To find the share of Ti replaced by Zr that gives MgTi2O5 (Cmcm) a density of 4.10 g/cm³ (within 0.04 g/cm³), I ran the unnamed code with HSE06 at several settings. Keep in mind that the settings are limited to 0, 25, 50, 75 and 100 %.

At 25 %, the result was 3.90 g/cm³. That is too low. One run doesn't tell which way to go, so I ran a second one at 75 %. It gave 4.28 g/cm³. A linear estimate from the last two runs puts the target near 51 %. I used 50 %, the closest setting available. The result was 4.10 g/cm³. This lies within the tolerance of the target. The search took three runs.